# A target formation energy among crystals that contain ruthenium

Among 11 crystals that contain ruthenium, we look for a formation energy of -0.99 eV/atom, within 0.09 eV/atom. Calculations with r2SCAN in VASP 6.6.1 handle one candidate at a time. Earlier calculations already give the mean nearest-neighbour distance of each candidate. The table below lists them.

| candidate | mean nearest-neighbour distance (Å) |
|---|---|
| Co4RuMo3 (C2) | 2.388 |
| ThRu2Ge2 (I4/mmm) | 2.612 |
| RuWO4 (I4_1md) | 1.933 |
| NiRu2 (P4/nmm) | 2.559 |
| CoNi2Ru3Si3 (I-4m2) | 2.356 |
| PdRu (CsCl type) | 2.657 |
| BaRuO3 (cubic perovskite) | 2.180 |
| Pd2Pt3RuSi3 (Amm2) | 2.424 |
| RuW (Imma) | 2.623 |
| Ca2YRuO6 (C2/m) | 2.060 |
| Nb4AlRuC2 (P-3m1) | 2.337 |

In earlier results for crystals that contain ruthenium, those with a larger mean nearest-neighbour distance mostly had a higher formation energy. This rule shapes which candidate comes next.

The first candidate is BaRuO3. Its formation energy comes out at -2.06 eV/atom. This is below the target. A candidate with a larger mean nearest-neighbour distance should help, and Co4RuMo3 has one, at 2.388 Å. Its result is 0.21 eV/atom. By a linear estimate, the target sits at a mean nearest-neighbour distance of about 2.278 Å. The best match left is Nb4AlRuC2, whose mean nearest-neighbour distance is 2.337 Å. The calculation gives -0.53 eV/atom. The search ends here without a match. Judging by the results so far and the rule that guided the search, the wanted crystal should have a mean nearest-neighbour distance between 2.180 Å and 2.337 Å. None of the untried candidates falls in that range. The closest result came from Nb4AlRuC2, with -0.53 eV/atom.